For Hf4NbC3N2 (Imm2) we search for the share of Hf replaced by Zr that gives a lattice parameter c of 16.188 Å within 0.010 Å. Each run is an r2SCAN calculation in VASP 6.6.1. Runs are possible only at 0, 25, 50, 75 and 100 %.

The first run, at 50 %, gives 16.225 Å. Above target. To learn which way the value moves, we run at 75 % as well and obtain 16.310 Å. The last step went the wrong way, so we go to the other side, to 0 %. It gives 16.134 Å. The linear estimate from the two latest results is about 23 %. At 25 %, the nearest available setting, the result is 16.195 Å. That meets the target of 16.188 Å within the tolerance, so no further runs are needed.

To keep the record complete, every run described above appears in the table below, earliest first.

<table>
<tr><th>share replaced (%)</th><th>c (Å)</th></tr>
<tr><td>50</td><td>16.225</td></tr>
<tr><td>75</td><td>16.310</td></tr>
<tr><td>0</td><td>16.134</td></tr>
<tr><td>25</td><td>16.195</td></tr>
</table>